The question is at which share of Hf replaced by V the lattice parameter b of HfC (rock salt) reaches 3.171 Å, within 0.020 Å. Calculations with PET-OMat-S in UPET are used to answer it. It should be recorded that runs were possible at 0, 33.3, 66.7 and 100 % and at no other settings.

The first run, at 100 %, gave 2.943 Å.

Since the first run already sat at the end of the range and fell short of the target, the only settings left to test are on the opposite side. Setting 66.7 % was taken next and gave 3.049 Å.

The last two results, joined by a straight line, indicate roughly 28 %. At 33.3 %, the closest setting, the result was 3.174 Å.

The result agrees with the target of 3.171 Å within the tolerance, so no further runs are needed. The search took three runs.